Finding the share of N replaced by P that gives AlN (wurtzite) a chosen lattice parameter a

Task: find the share of N replaced by P that gives AlN (wurtzite) a lattice parameter a of 3.1407 Å, within 0.0400 Å. The answer comes from PBEsol calculations done in SIESTA. The available settings are 0, 16.7, 66.7, 83.3 and 100 %, and no others can be run.

Starting at 100 %, the calculation gives 3.8744 Å. The first run used a setting at one end of the range, and its result was too high. Only settings on one side of it remain. The next run uses 66.7 % and gives 3.6214 Å.

A linear estimate from the last two runs points to about 3 %. The closest setting on offer is 0 %. It gives 3.1192 Å. This is within the tolerance, and the search ends after three runs.